### Crystals that contain hafnium screened by formation energy

The task is to find, among 9 crystals that contain hafnium, one with a formation energy of −1.591 eV/atom, within 0.100 eV/atom. Candidates are calculated one after another with SCAN in VASP. The following table collects the mean nearest-neighbour distance of the candidates, as obtained in earlier calculations.

```json
[
  {"candidate": "Zr2HfMoSi4 (Pm)", "mean nearest-neighbour distance (Å)": 2.541},
  {"candidate": "Hf3Nb2O10 (I4/mmm)", "mean nearest-neighbour distance (Å)": 2.172},
  {"candidate": "ZrHfRu4Si4 (P4/mmm)", "mean nearest-neighbour distance (Å)": 2.468},
  {"candidate": "Ba2HfTiO6 (P4/mmm)", "mean nearest-neighbour distance (Å)": 2.174},
  {"candidate": "ZrHfPb2O6 (Fm-3m)", "mean nearest-neighbour distance (Å)": 2.224},
  {"candidate": "Hf8C5 (R-3m)", "mean nearest-neighbour distance (Å)": 2.255},
  {"candidate": "ZrHfSO (P3m1)", "mean nearest-neighbour distance (Å)": 2.423},
  {"candidate": "HfSi2 (P6/mmm)", "mean nearest-neighbour distance (Å)": 2.500},
  {"candidate": "HfSnO3 (P4mm)", "mean nearest-neighbour distance (Å)": 2.079}
]
```

Earlier results for crystals that contain hafnium show that those with a larger mean nearest-neighbour distance mostly have a higher formation energy, and we use this to guide the choice.

The first candidate is HfSi2, and its formation energy comes out as −0.075 eV/atom.

The result lies above the target, so we pick Hf8C5, whose mean nearest-neighbour distance of 2.255 Å is smaller. Its result is −0.894 eV/atom.

The result is too high. Going to a smaller mean nearest-neighbour distance leads us to Hf3Nb2O10 (mean nearest-neighbour distance 2.172 Å), with a result of −3.277 eV/atom.

A linear estimate from the last two results places the target near a mean nearest-neighbour distance of 2.231 Å. The nearest remaining candidate is ZrHfPb2O6 (2.224 Å), which yields −2.774 eV/atom.

The outcome of this search is negative. Based on the results in hand and on the rule that steered the choice of candidates, we expected the right crystal to have a mean nearest-neighbour distance somewhere between 2.224 Å and 2.255 Å. The remaining candidates all lie outside that range, so no further run was set up. Of the crystals computed, Hf8C5 gave the nearest value, −0.894 eV/atom.